We want to find the biaxial strain in the (0001) plane at which Co6WMo (P-6m2) has a volume per atom of 11.174 Å³, to within 0.020 Å³, using PBEsol calculations in GPAW 26.7.0. Calculations are available only at the following settings: -1, -0.5, 0, +0.5 and +1 %.

The first run, at +0.5 %, gives 11.247 Å³.

With the result too high, we can rely on a simple physical fact: stretching a crystal usually gives it more volume. The setting that this suggests next is −0.5 %, and it gives 11.091 Å³.

Drawing a straight line through the two most recent results, the target lies at roughly +0.03 %. At the nearest setting, 0 %, the result is 11.169 Å³.

That is close enough to the target of 11.174 Å³, and the search stops.

The table below lists every run described above, in the order in which it was carried out.

```
strain (%)  volume per atom (Å³)
0.5                       11.247
−0.5                      11.091
0                         11.169
```